This search uses PBE in GPAW 26.7.0 to find the pressure at which AlAgSe2 (I-42d) reaches a lattice parameter a of 5.8847 Å within 0.0070 Å. The calculations can only be run at the following settings: 0, 1.5, 3 and 6 GPa.

The first run, at 0 GPa, gives 6.0279 Å.

The result so far is too high. Since pressure usually shortens the lattice parameters, the next setting should lie on the side that corrects this, so we ran 3 GPa, which gave 5.9430 Å.

A straight line through the last two runs reaches the target at about 5.1 GPa. The nearest available setting is 6 GPa, which gives 5.8873 Å.

This result meets the target within the tolerance, so we stopped the search at this point.